We search 13 crystals of four elements for one with a minimum direct gap of 1.3 eV, within 0.2 eV, and calculate each candidate in turn with r2SCAN in VASP. A relaxation with PBEsol provides the crystal structures for these calculations. We start from the mean atomic mass, already known for all candidates:

| candidate | structure | mean atomic mass (u) |
|---|---|---|
| Zn4HgSe2S3 | R3m | 72 |
| Sr3NbGaO7 | I4mm | 45 |
| ZrHfGe2O6 | Pmm2 | 51 |
| KNaGeF6 | F-43m | 28 |
| Ca2ZrSnS6 | P2_1/c | 48 |
| KTi2AlO6 | Amm2 | 26 |
| ScHf2AlO7 | C2 | 49 |
| InTlBrCl | P4mm | 109 |
| Cs2Sn2Br3Cl3 | P-4m2 | 85 |
| Y3Sc2Al3N8 | Cm | 34 |
| Cs2SnI5Br | I4mm | 122 |
| Ge2Bi2Te3Se2 | Cm | 123 |
| Ta2CuAgO6 | R32 | 63 |

Earlier results for crystals of four elements suggest a rule of thumb. If the mean atomic mass is higher, the minimum direct gap is mostly smaller, and this steers the search. We start with Ca2ZrSnS6, which gives 1.0 eV. Too low, so we pick Y3Sc2Al3N8, with a lower mean atomic mass of 34 u, and get 1.3 eV. The search therefore ends with this crystal as the one we are looking for.